Using r2SCAN in the unnamed code, we calculate the ionisation energy of 14 films with (010) faces, one at a time, until we find one at 4.459 eV within 0.100 eV. From earlier calculations, we already know the band gap of each candidate. The table below lists these values.

```
candidate         crystal structure              film  band gap (eV)
SrN6(010)                      Fddd            14.4 Å           3.85
Mg2ZnHgO4(010)                 Amm2            15.9 Å           0.77
SiGeSnN4(010)                P2_1/m             6.3 Å           1.01
SnSiO4(010)                    Cmmm            15.9 Å           2.22
SiGe5(010)                     Imm2  12.1 Å, H-capped           1.09
Ga4CdBi4S(010)                  R3m             8.9 Å           0.75
MgSc2GeO6(010)               P2_1/c            10.6 Å           3.62
Sc2TiSiO7(010)                   Cm            13.0 Å           4.27
YNbO4(010)                     C2/c             5.5 Å           4.57
Nb2O5(010)                     Pmmn            12.9 Å           1.78
KCSN(010)                      Pbcm            16.4 Å           4.62
Zn2CdHg2Te5(010)               Imm2             4.5 Å           1.79
YCN(010)                       C2/m             9.3 Å           0.53
AlGaIn4As6(010)                  Cm            12.6 Å           1.08
```

Among films with (010) faces, a larger band gap usually goes with a higher ionisation energy, according to earlier results. This helps us decide which candidate to try next.

1. We begin with Sc2TiSiO7(010), which gives 6.494 eV.
2. We are too high, which points to a crystal with a smaller band gap. With 1.78 eV, Nb2O5(010) fits, and it gives 6.089 eV.
3. That is too high, so next we take a crystal with a smaller band gap: YCN(010), whose band gap is 0.53 eV. It gives 2.889 eV.
4. Joining the last two results with a straight line points to a band gap of about 1.14 eV. Among the remaining crystals, SiGe5(010) is closest with 1.09 eV. It yields 4.479 eV.

This is the crystal we were looking for.